At which pressure does the lattice parameter c of Ba3SrH6Se12N2 (P-6) reach 8.88 Å, within 0.04 Å? Calculations with PBE in the unnamed plane-wave code are used to answer this question. Calculations are available only at the following settings: 0, 2, 4 and 8 GPa.

At 0 GPa, the starting point, the calculation returns 9.15 Å. It is well established that pressure usually shortens the lattice parameters. As the current result was too high, the setting 4 GPa was the sensible next choice, and it returned 8.67 Å. Drawing a straight line through the last two points places the target near 2.2 GPa. The run is made at 2 GPa, the nearest possible setting, and returns 8.89 Å. This meets the target within the tolerance, and three runs were needed in all.